# What pressure gives Co4Si3Ge (P2_1) the volume per atom we want?

The aim is to find the pressure that gives Co4Si3Ge (P2_1) a volume per atom of 11.298 Å³, within 0.030 Å³. This is worked out with a series of calculations using GFN1-xTB in tblite. Only 0, 2.5, 5, 7.5 and 10 GPa are available as settings for the runs.

At 10 GPa, the first calculation comes out at 11.071 Å³. The value so far is too low. Since pressure lowers the volume per atom, the next setting to try is 7.5 GPa, which gives 11.187 Å³. A linear estimate from the last two runs points to about 5.1 GPa. The nearest setting we can use is 5 GPa, and it gives 11.313 Å³. That is close enough, and the search ends.